## Tuning the Fermi velocity of NiAgAsCl (R3m) by biaxial strain in the (0001) plane

Task: find the biaxial strain in the (0001) plane at which the Fermi velocity of NiAgAsCl (R3m) reaches 2.86 ×10⁵ m/s, within 0.01 ×10⁵ m/s. Calculations with vdW-DF-cx in SIESTA answer this. Runs are possible only at -1.5, -0.75, 0, +0.75 and +1.5 %.

Starting at 0 % gives 2.78 ×10⁵ m/s. This is too low, and one run does not show which direction raises it. A second run at -1.5 % gives 2.95 ×10⁵ m/s. From a straight line through the last two points, the target lies near -0.71 %. At -0.75 %, the nearest setting, the result is 2.86 ×10⁵ m/s. This is close enough to 2.86 ×10⁵ m/s. The search is complete.